Aim: find the pressure at which InN (wurtzite) has a lattice parameter c of 5.6187 Å, within 0.0040 Å. Method: LDA, run in Quantum ESPRESSO. Runs are possible only at 0, 1.5, 3 and 6 GPa.

First run at 0 GPa: the result is 5.6548 Å. So far the result is too high. It is known that pressure usually shortens the lattice parameters. The search therefore moves to 3 GPa, which gives 5.6162 Å. That meets the target of 5.6187 Å within the tolerance, so no further runs are needed. An interpolation between the runs gives about 2.81 GPa for exactly 5.6187 Å.